The target is a substitution energy of 1.935 eV with a tolerance of 0.100 eV, among 12 titanium-doped crystals that contain carbon. Calculations use PBE in VASP, one candidate at a time.

Known distances to the site's neighbours from earlier calculations, one per candidate:

```
candidate  crystal structure                                                                defect  mean distance to neighbours (Å)
ZrHfC2                  R-3m                                            Ti-doped, cell of 28 atoms                            2.281
HfNb3C4                 R-3m                                            Ti-doped, cell of 32 atoms                            2.242
YB2C2                 P4/mbm                                            Ti-doped, cell of 40 atoms                            2.651
TaNbCN                  P3m1                                            Ti-doped, cell of 36 atoms                            2.220
HfTaNbC3                I4mm                                            Ti-doped, cell of 30 atoms                            2.241
TaVC2                   R-3m                                            Ti-doped, cell of 28 atoms                            2.177
TaSiC2                  P3m1  Ti-doped, +1.5% biaxial strain in the (0001) plane, cell of 32 atoms                            2.073
ZrHf2BC2                P3m1                                            Ti-doped, cell of 24 atoms                            2.312
Zr2HfCN2                P3m1                                            Ti-doped, cell of 24 atoms                            2.266
HfNbC2                  Pmmm   Ti-doped, +0.8% biaxial strain in the (100) plane, cell of 32 atoms                            2.248
ZrTaC2                  R-3m                                            Ti-doped, cell of 28 atoms                            2.243
YC2                     Immm     Ti-doped, +1% biaxial strain in the (100) plane, cell of 24 atoms                            2.516
```

Among titanium-doped crystals that contain carbon, a larger distance to the site's neighbours has mostly gone with a higher substitution energy in earlier results, and the search uses this.

The search starts with Ti-doped ZrHfC2, which yields 0.644 eV. The result lies below the target. A crystal with a larger distance to the site's neighbours comes next, Ti-doped YC2 (2.516 Å), and gives 1.991 eV. That matches the target of 1.935 eV, and the search among the crystals stops here.